Log: screening crystals that contain copper by band gap

I want to find which of 15 crystals that contain copper has a band gap of 2.80 eV, within 0.10 eV. I calculate the band gap for one candidate at a time with PBE0 in VASP. Before these runs, the structures were relaxed with r2SCAN.

The table below gives the mean atomic mass of each candidate, which I already had.

```
candidate,structure,mean atomic mass (u)
ScInCu2O4,P2/m,43.9
CuCrO2,R-3m,36.9
BaCu2Se2,I4/mmm,84.5
CuScO2,R-3m,35.1
AlInCu2O4,P2/m,41.6
Cu2HgSiTe4,Ama2,108.3
CuBiO2,P2_1/m,76.1
CdCu2SiSe4,I-42m,72.9
CdCu2GeSe4,I-42m,78.5
InCu7O4,C2/m,52.0
CaCu2S2,I4/mmm,46.3
CsCu2Cl3,Cmcm,61.1
CuSiSbS,R3m,61.4
CuSiBiS,R3m,83.2
Cu2HgGeS4,I-42m,66.1
```

For crystals that contain copper, earlier results suggest that when the mean atomic mass is higher, the band gap is mostly smaller. That guides my next pick.

1. The first candidate is InCu7O4, and its band gap comes out as 1.86 eV.
2. The result is below the target, so I picked CuScO2, with a lower mean atomic mass of 35.1 u. Result: 4.35 eV.
3. A straight line through the last two results puts the target at a mean atomic mass of about 45.6 u. Among those left, CaCu2S2 comes nearest (46.3 u), and it gives 2.83 eV.

This is within tolerance, so the search ends here after three runs.